Selecting from films with (110) faces by target ionisation energy

Target: an ionisation energy of 5.01 eV, within 0.07 eV, among 13 films with (110) faces. Each candidate is calculated in turn using WC in GPAW 26.7.0. Each structure had first been relaxed with r2SCAN.

The table sets out the band gap of every candidate, as known from earlier calculations.

| candidate | crystal structure | film | band gap (eV) |
|---|---|---|---|
| GaAs(110) | zinc blende | 12.1 Å | 0.86 |
| ZnSnAs2(110) | I-42d | 10.3 Å | 0.30 |
| LiSi2N3(110) | Cmc2_1 | 4.6 Å | 3.30 |
| BeSiAs2(110) | I-42d | 15.1 Å | 0.38 |
| Si(110) | Ia-3 | 4.7 Å, H-capped | 2.04 |
| ScAsO4(110) | I4_1/amd | 9.5 Å | 3.49 |
| CsTlICl(110) | P4mm | 10.3 Å | 2.90 |
| TiO2(110) | I4_1/amd | 6.7 Å | 2.20 |
| BeS(110) | zinc blende | 10.3 Å | 4.48 |
| TiSnS4(110) | Imma | 7.5 Å | 0.62 |
| Al4CO4(110) | Cmc2_1 | 9.6 Å | 0.21 |
| Ga3AsN2(110) | Cmc2_1 | 10.3 Å | 1.19 |
| GaCuS2(110) | I-42d | 7.5 Å | 1.46 |

Earlier results for films with (110) faces show that those with a larger band gap mostly have a higher ionisation energy, which guides the choice. First comes LiSi2N3(110). Its ionisation energy is 5.19 eV. As the value is above the target, CsTlICl(110) is chosen next for its smaller band gap of 2.90 eV. It yields 5.02 eV. This crystal is the one sought, and the search ends.